Task: find the biaxial strain in the (001) plane at which the minimum direct gap of LaAl2BiO6 (I-42m) reaches 2.385 eV, within 0.008 eV. We answer this with PBEsol calculations in SIESTA. Before these calculations, the structures were relaxed with a different method, r2SCAN. The available settings are 0, +1.2, +2.4 and +3.6 %. No other values can be used.

The search starts at +2.4 %, with a result of 2.401 eV. The value is too high. We do not yet know the direction. A second run at +3.6 % gives 2.361 eV. We stop here. The target of 2.385 eV lies between the values from +2.4 % and +3.6 %, and no setting lies between them. Both values are outside the tolerance. +2.4 % comes closest with 2.401 eV. Interpolation gives an estimate of about +2.9 %.